Calculations in VASP 6.6.1 with PBE are used here. They should find the biaxial strain in the (001) plane at which MnZn3 (P4/mmm) reaches a maximum atomic spin moment of 2.954 μB, within 0.009 μB. The choice of settings is fixed. Calculations can be done at -0.8, 0, +0.8 and +1.6 %, and at no other values.

At 0 %, the first run gives 2.926 μB. This falls short of the target. A single point cannot show the way. At -0.8 %, the second run gives 2.877 μB. By a straight line through the last two points, the target lies at about +0.46 %. The run at +0.8 %, the nearest setting, gives 2.972 μB. No setting meets the tolerance. The target of 2.954 μB lies between the results for 0 % and +0.8 %, which are neighbours. Neither is close enough. The closest is +0.8 %, with 2.972 μB. A straight line between the two results reaches the target at about +0.49 %.